### Matching a wanted elastic constant C11 within a set of crystals that contain lead

This brief records a search among 16 crystals that contain lead for an elastic constant C11 of 187 GPa (tolerance 6 GPa). Each candidate is calculated in turn with UPET at the PET-OMAD-S level.

For each candidate, the volume per atom has already been calculated. These values are as follows.

| candidate | volume per atom (Å³) |
|---|---|
| SnPbS4 (I-4) | 27.53 |
| MgPb2Se3 (P-3m1) | 25.65 |
| Zn2PbN2 (P-3m1) | 13.63 |
| SnPb2SeS2 (I4/mmm) | 25.87 |
| Li2AgPb (F-43m) | 18.25 |
| GePbC2 (P-4m2) | 14.77 |
| Ba3PbO (Pm-3m) | 32.02 |
| Si3Pb3N8 (P-6) | 13.63 |
| MgSnPbSe3 (P3m1) | 25.04 |
| Pb2HN (R-3m) | 17.19 |
| GePb2Se3 (P-3m1) | 25.98 |
| Ge2Pb5C3 (R3m) | 22.78 |
| Cd5PbSe6 (P-3m1) | 23.27 |
| GePb2C (P3m1) | 24.60 |
| MgPb2SeS2 (P-3m1) | 23.66 |
| Y6InPbC2 (P4/mmm) | 22.99 |

Among crystals that contain lead, a larger volume per atom has in earlier results mostly gone together with a lower elastic constant C11. The search makes use of this tendency.

For the first candidate, SnPbS4, the elastic constant C11 comes out as 21 GPa.

Since the value falls short of the target, the next candidate has a smaller volume per atom. This is Zn2PbN2 (13.63 Å³), which yields 189 GPa.

With this result inside the tolerance, the crystal is identified and the search stops.